The target is a minimum direct gap of 0.53 eV, with a tolerance of 0.10 eV. We compute candidates from 12 crystals of space group Cm one after the other, using PBEsol in GPAW 26.7.0. A relaxation with r2SCAN precedes these calculations and fixes the structures. Each candidate comes with a known mean atomic mass, as listed here:

```
candidate   mean atomic mass (u)
BaMgCl2F2                   45.1
ZnHgSnTe3                  127.9
Cd4TeSeS2                   90.0
Al5InN6                     27.8
LuNb2AlO8                   43.0
AlIn3N4                     53.4
AlGaIn2N4                   47.8
MgZnO2                      30.4
AlGaIn2P4                   56.3
AlGaIn2As4                  78.3
Sc2GeSnO7                   35.7
ScAl3N4                     22.7
```

Among crystals of space group Cm, a higher mean atomic mass has mostly gone together with a smaller minimum direct gap in earlier results, and the search makes use of this. We start with Al5InN6. The calculation gives 2.66 eV. This is too high, so we take a crystal with a higher mean atomic mass next: AlGaIn2As4, whose mean atomic mass is 78.3 u. It gives 0.19 eV. To raise the result, we pick AlGaIn2P4, whose mean atomic mass is lower at 56.3 u. The calculation gives 1.16 eV. The search ends here without a match. The results so far and the search rule place the wanted mean atomic mass between 56.3 u and 78.3 u, but none of the untried candidates falls in that range. The closest value comes from AlGaIn2As4, at 0.19 eV.